Using PBEsol in VASP 6.6.1, the transverse speed of sound is calculated for one candidate after another, in order to find which of 12 crystals that contain sodium reaches 3.53 km/s within 0.06 km/s. Earlier calculations give the following values of volume per atom for the candidates.

| candidate | structure | volume per atom (Å³) |
|---|---|---|
| Ba2NaBrO6 | Fm-3m | 13.546 |
| KNaAlGaTe4 | I222 | 29.482 |
| Na4Mg2SeS3 | Fmm2 | 25.296 |
| Na2SbPN4 | I-4 | 13.033 |
| NaNbSe2 | P6_3/mmc | 19.958 |
| RbNa3F4 | Pm-3m | 15.931 |
| NaGa2AgTe4 | I-4 | 31.680 |
| Na2Zn2SeC | P4mm | 17.488 |
| Cs2NaInF6 | Fm-3m | 17.453 |
| NaAu2 | cubic Laves | 19.753 |
| Na2AuSn | F-43m | 20.963 |
| Na2AgSn | F-43m | 21.711 |

Among crystals that contain sodium, the transverse speed of sound has in earlier results mostly fallen as the volume per atom rises, and the search is guided accordingly.

1. The first candidate is Cs2NaInF6, whose transverse speed of sound comes out as 2.06 km/s.
2. Since the value is too low, a candidate with a smaller volume per atom is chosen, namely Ba2NaBrO6 (13.546 Å³). The calculation gives 3.00 km/s.
3. The result lies below the target. The next choice is therefore Na2SbPN4, whose volume per atom of 13.033 Å³ is smaller. Its result is 3.50 km/s.

This crystal is therefore the one sought, and the search ends.